### Mean nearest-neighbour distance of FeCo2Ni (R3m) as a function of share of Co replaced by Pt

For FeCo2Ni (R3m), the share of Co replaced by Pt is varied until the mean nearest-neighbour distance is within 0.0040 Å of 2.5651 Å. The runs use PET-OMat-S in UPET. The available settings are limited to 0, 25, 50, 75 and 100 %.

The first run, at 25 %, gives 2.4805 Å. This is below the target, and one run does not show which direction raises it, so a second run is made at 0 %. It gives 2.4771 Å. The previous step went in the wrong direction, so 75 % is tried instead, with the result 2.5530 Å. The change was in the right direction but too small. A run further on, at 100 %, gives 2.5637 Å. This meets the target within the tolerance. The search ends after four runs.